**Setting the density of Si3Ge4C (Cm) through the biaxial strain in the (001) plane**

Which biaxial strain in the (001) plane brings the density of Si3Ge4C (Cm) to 4.428 g/cm³ within 0.010 g/cm³? PBEsol runs in GPAW 26.7.0 decide it. Choice of setting is restricted to -3.6, -2.4, -1.2 and 0 %.

Beginning at 0 %: 4.299 g/cm³. The value is too low. Since stretching a crystal usually lowers its density, the next setting is -1.2 %, which gives 4.362 g/cm³. By a linear estimate the target lies at about -2.5 %. Next run at -2.4 %, the nearest setting: 4.428 g/cm³. The target of 4.428 g/cm³ is met within tolerance, so the search stops here.

Each run made so far appears below, in the order it was made.

| strain (%) | density (g/cm³) |
|---|---|
| 0 | 4.299 |
| -1.2 | 4.362 |
| -2.4 | 4.428 |